The mean nearest-neighbour distance of Nb3V3Sn2 (R32) should come to 2.597 Å, within 0.001 Å. Calculations in VASP with LDA show at which biaxial strain in the (0001) plane this happens. Runs are possible only at -0.8, 0, +0.8 and +1.6 %.

A run at +1.6 % opens the search with 2.611 Å. With the value too high, the search turns to +0.8 %, because stretching a crystal usually moves its atoms apart. The run gives 2.604 Å. A straight line through the last two runs reaches the target near 0.00 %. The nearest available setting is 0 %, which gives 2.597 Å. That is within the tolerance. The search ends after three runs.

Here are the runs, listed in the order in which they were carried out.

```
strain (%)  mean nearest-neighbour distance (Å)
1.6                                       2.611
0.8                                       2.604
0                                         2.597
```